Problem: for VWO5 (I4mm), which pressure brings the density to 4.618 g/cm³ within 0.020 g/cm³? Each trial is a PBE calculation in VASP. Runs are possible only at 0, 3, 6 and 12 GPa.

The first run, at 0 GPa, gives 4.416 g/cm³. With the value too low and given that pressure raises the density, the search moves to 3 GPa. Result: 4.518 g/cm³.

A linear estimate gives about 5.9 GPa. The nearest setting that can be run is 6 GPa. It gives 4.618 g/cm³. The result meets the target 4.618 g/cm³ within the tolerance, so no further run is needed.